## Finding a wanted maximum atomic spin moment among crystals that contain cadmium

Target: a maximum atomic spin moment of 4.2 μB, within 0.2 μB. The candidates are 12 crystals that contain cadmium. Their maximum atomic spin moment is calculated one by one with PBE in VASP 6.6.1.

Each candidate already has a calculated mean nearest-neighbour distance. The values are as follows.

| candidate | structure | mean nearest-neighbour distance (Å) |
|---|---|---|
| SrDyCdSbO6 | F-43m | 2.201 |
| Mn2ZnCdO4 | P4/mmm | 2.270 |
| MnCdS2 | C2/m | 2.638 |
| CdCo4CuO8 | F-43m | 1.947 |
| ZnCd2NiSe4 | Pm | 2.483 |
| Zn2CdCuO4 | Amm2 | 1.996 |
| CdCoO3 | R-3 | 1.951 |
| Mn2CdS4 | spinel | 2.470 |
| PrMg2Cd | Heusler | 3.175 |
| CdCo3N | Pm-3m | 2.082 |
| MnCdTe2 | P4/mmm | 2.986 |
| CdCo3O4 | P3m1 | 1.984 |

Earlier results cover crystals that contain cadmium. In them, a larger maximum atomic spin moment usually accompanies a larger mean nearest-neighbour distance. That trend guides which candidate comes next.

The first candidate is CdCo3N. Its maximum atomic spin moment comes out at 1.1 μB.

That is too low. The next candidate has a larger mean nearest-neighbour distance. It is MnCdS2, with a mean nearest-neighbour distance of 2.638 Å. It gives 4.2 μB.

This is the crystal sought. The search is complete.